# The strain along the line at right angles to a shortest lattice vector under uniaxial stress at which PbBi2Se4 (single layer) reaches the wanted band gap

I looked for the strain along the line at right angles to a shortest lattice vector under uniaxial stress at which PbBi2Se4 (single layer) has a band gap of 0.71 eV, within 0.01 eV. The runs used PBEsol in GPAW 26.7.0. Keep in mind that the settings are limited to 0, +1, +2 and +3 %.

I started at +1 %. That gave 0.77 eV.

The value was too high. With one point I didn't know the direction, so I tried +2 %. That gave 0.71 eV.

This lies within the tolerance of the target. The search took two runs.